**Shear modulus across crystals of space group P3m1 that contain nitrogen: locating a match**

Here 17 crystals of space group P3m1 that contain nitrogen are searched for a shear modulus of 124.55 GPa, within 6.00 GPa. PET-OMAD-S runs in UPET take them one after another. The volume per atom of every candidate is known from earlier calculations and listed below.

```
candidate    volume per atom (Å³)
TiVMoN3                      9.17
TaW5CN5                     10.42
Ta2V2CN                     11.94
ScAl2N3                     11.69
HfTiRuN3                    10.04
HfTi2Mo3N6                   9.98
TaNbN                       13.24
MgSiN2                      10.89
HfTiMoN3                    10.25
NbMoCN                      10.45
B2PN                         8.68
Al4Ga2As3N3                 16.15
ZrHf2MoN4                   11.37
ScAl2InN4                   12.60
YScN2                       15.06
ScGa2In3N6                  13.91
LuYGaN3                     12.13
```

For crystals of space group P3m1 that contain nitrogen, a larger volume per atom has mostly come with a lower shear modulus in earlier results, and the choice uses this.

TaW5CN5 comes first, with a shear modulus of 29.64 GPa. The last result is below the target, so the search moves to a smaller volume per atom. B2PN, with 8.68 Å³, gives 161.45 GPa. The last two points suggest, on a straight line, a volume per atom of about 9.17 Å³. With 9.17 Å³, TiVMoN3 is the closest remaining choice, giving 129.46 GPa. The search ends here, after three runs. This crystal is the one sought.